## Candidate selection for a required density among crystals of three elements

We require a crystal, from 15 crystals of three elements, whose density is 6.48 g/cm³ (tolerance 0.20 g/cm³). Each candidate is calculated in turn with VASP at the r2SCAN+D4 level. For guidance, the mean atomic mass of each candidate, already known, is tabulated below.

```json
[
  {"candidate": "GaIn3Se4", "structure": "P3m1", "mean atomic mass (u)": 91.3},
  {"candidate": "BiSbTe3", "structure": "P2/m", "mean atomic mass (u)": 142.7},
  {"candidate": "AgBiO2", "structure": "R-3m", "mean atomic mass (u)": 87.2},
  {"candidate": "MgH2O2", "structure": "P-3m1", "mean atomic mass (u)": 11.7},
  {"candidate": "Ag2ICl", "structure": "P4mm", "mean atomic mass (u)": 94.5},
  {"candidate": "Mg2SbTe2", "structure": "P6_3/mmc", "mean atomic mass (u)": 85.1},
  {"candidate": "ZnHgS2", "structure": "P-4m2", "mean atomic mass (u)": 82.5},
  {"candidate": "HgSCl", "structure": "P2_1/m", "mean atomic mass (u)": 89.4},
  {"candidate": "BiSI", "structure": "Pnma", "mean atomic mass (u)": 122.6},
  {"candidate": "GaBN2", "structure": "P-4m2", "mean atomic mass (u)": 27.1},
  {"candidate": "Bi2Te2Se", "structure": "R-3m", "mean atomic mass (u)": 150.4},
  {"candidate": "ZnIn2S4", "structure": "R3m", "mean atomic mass (u)": 60.5},
  {"candidate": "LiHF2", "structure": "R-3m", "mean atomic mass (u)": 11.5},
  {"candidate": "BaClF", "structure": "P4/nmm", "mean atomic mass (u)": 63.9},
  {"candidate": "Al4As3N", "structure": "Amm2", "mean atomic mass (u)": 43.3}
]
```

Among crystals of three elements, a higher mean atomic mass has generally gone with a higher density in earlier results, and the search is steered accordingly.

BaClF was calculated first and gives 4.59 g/cm³. The value falls short of the target. We therefore moved to BiSI, whose mean atomic mass is higher at 122.6 u, and obtained 6.48 g/cm³. This crystal fits the target, and the search stops here.